We calculate the density of states near the Fermi level of Ta2NbCo9 (P4/mmm) with PBE in Quantum ESPRESSO at several values of the pressure, and stop when it reaches 1.01 states/eV per atom within 0.01 states/eV per atom. We restrict the search to 0, 5, 10 and 15 GPa, since the setup allows runs at these settings only.

Our first run uses 0 GPa and returns 1.04 states/eV per atom. At the outermost setting the first run gives a value that is too high. The remaining candidates all lie on one side, and the next run, with 10 GPa, gives 0.98 states/eV per atom. A straight line through the last two runs reaches the target at about 5.0 GPa. The nearest available setting is 5 GPa, and it gives 1.01 states/eV per atom. This is within the tolerance, so the search ends.